Effect of pressure on the lattice parameter c of MgGe2SnO4 (P4mm)

We want the pressure at which MgGe2SnO4 (P4mm) has a lattice parameter c of 7.873 Å, to within 0.050 Å. The runs below use rVV10 in VASP. For this question, the choice is limited to 0, 1.5, 3 and 6 GPa, since those are the only settings at which runs are possible.

Starting at 0 GPa, we obtain 8.805 Å. At this point the result is too high. It is known that pressure usually shortens the lattice parameters. Following that, the next run uses 3 GPa, and the value there is 8.197 Å. From a linear estimate through the last two points, the target should be reached at roughly 4.6 GPa. Running at the nearest setting, 6 GPa, gives 7.859 Å. This falls inside the tolerance, so no further runs are needed. In total the search took three runs.